**Among crystals of space group C2/m, one crystal with the wanted formation energy**

This search covers 14 crystals of space group C2/m. The target is a formation energy of -0.762 eV/atom, within 0.100 eV/atom, calculated with PBEsol in GPAW for one candidate at a time.

The table below gives the known mean atomic mass of every candidate.

| candidate | mean atomic mass (u) |
|---|---|
| Zr2SiGe | 71 |
| Ti3NbO8 | 30 |
| ScAl2Ag3O6 | 43 |
| Na6I5Cl | 67 |
| ScTaO4 | 48 |
| Co6Ir | 78 |
| Ti2CN | 30 |
| TiO2 | 27 |
| ZrHf2TiN4 | 69 |
| HfW3N4 | 98 |
| V2ZnCdO7 | 36 |
| Zr2TiTaO8 | 45 |
| Pb4TeSe3 | 149 |
| Ag2TeO3 | 65 |

For crystals of space group C2/m, previous results indicate that the formation energy is mostly higher where the mean atomic mass is higher. Candidates are chosen accordingly.

Starting with Na6I5Cl, the result is -1.490 eV/atom.

The result falls short of the target, so the search turns to a higher mean atomic mass. With HfW3N4, whose mean atomic mass is 98 u, the value is -0.693 eV/atom.

This lies within the tolerance of the target, and the crystal is the one looked for. The search ends after two runs.